The question was at which strain along [0001] under uniaxial stress the mean nearest-neighbour distance of ScGaO3 (P6_3/mmc) reaches 1.986 Å, to within 0.001 Å. I've tried to answer it with MACE-MPA-0 calculations in MACE. Bear in mind that the only settings available for runs are -2, -1, 0, +1 and +2 %.

I started at 0 %, which gave 1.991 Å. Because stretching a crystal usually moves its atoms apart, a value that is too high tells you which side of the range to search. I therefore went to -1 % and got 1.987 Å. So -1 % does the job, giving 1.987 Å against the target of 1.986 Å, and it took two runs.